A bulk modulus of 136.67 GPa, within 3.00 GPa, was sought for Ag (fcc) by varying the share of Ag replaced by Cu. All runs were performed with r2SCAN in VASP. Runs are restricted to the settings 0, 25, 62.5, 75 and 100 %.

A first run was made at 100 % and gave 162.69 GPa.

Since the first run, at the outermost setting, gave too high a value, only one direction was left open. Accordingly, 62.5 % was examined next, and 137.06 GPa was obtained. This result is within the tolerance, so the search was concluded.